Which of 13 films that contain gallium has a minimum direct gap of 2.173 eV, within 0.060 eV? The minimum direct gap was calculated for one candidate at a time with LDA in SIESTA.

For each candidate, the mean nearest-neighbour distance has already been calculated. These values are collected below.

```json
[
  {"candidate": "Al2Ga4Sb3As3(11-20)", "crystal structure": "–", "film": "8 Å, Sb at the surface", "mean nearest-neighbour distance (Å)": 2.47},
  {"candidate": "LiGaO2(100)", "crystal structure": "Pna2_1", "film": "8.1 Å", "mean nearest-neighbour distance (Å)": 1.80},
  {"candidate": "GaCuSe2(110)", "crystal structure": "I-42d", "film": "4.0 Å", "mean nearest-neighbour distance (Å)": 2.35},
  {"candidate": "Ga2O3(100)", "crystal structure": "C2/m", "film": "6.0 Å", "mean nearest-neighbour distance (Å)": 1.86},
  {"candidate": "GaInSb2(11-20)", "crystal structure": "P3m1", "film": "11.1 Å", "mean nearest-neighbour distance (Å)": 2.67},
  {"candidate": "GaAs(110)", "crystal structure": "zinc blende", "film": "8.0 Å", "mean nearest-neighbour distance (Å)": 2.43},
  {"candidate": "Sc2Ga3N5(110)", "crystal structure": "–", "film": "8 Å, Sc at the surface", "mean nearest-neighbour distance (Å)": 2.06},
  {"candidate": "GaInBiSb(11-20)", "crystal structure": "R3m", "film": "9.1 Å", "mean nearest-neighbour distance (Å)": 2.72},
  {"candidate": "Al2Ga2In2As3P3(100)", "crystal structure": "–", "film": "8 Å, P at the surface", "mean nearest-neighbour distance (Å)": 2.41},
  {"candidate": "AlGaAsN(11-20)", "crystal structure": "P3m1", "film": "3.5 Å", "mean nearest-neighbour distance (Å)": 1.95},
  {"candidate": "AlGaInAs3(100)", "crystal structure": "–", "film": "8 Å, As at the surface", "mean nearest-neighbour distance (Å)": 2.47},
  {"candidate": "AlGa2As3(11-20)", "crystal structure": "–", "film": "8 Å, As at the surface", "mean nearest-neighbour distance (Å)": 2.43},
  {"candidate": "Al2Ga2In2Sb3As3(100)", "crystal structure": "–", "film": "8 Å, Sb at the surface", "mean nearest-neighbour distance (Å)": 2.51}
]
```

Among films that contain gallium, a larger mean nearest-neighbour distance has in earlier results mostly gone together with a smaller minimum direct gap, and the search makes use of this.

1. The first candidate is AlGaInAs3(100), whose minimum direct gap comes out as 1.210 eV.
2. As the result falls short of the target, the search moves to a smaller mean nearest-neighbour distance. The next candidate, AlGaAsN(11-20) (1.95 Å), yields 2.134 eV.

The result falls within the tolerance, so this crystal is the one that was looked for, and the search ends after two runs.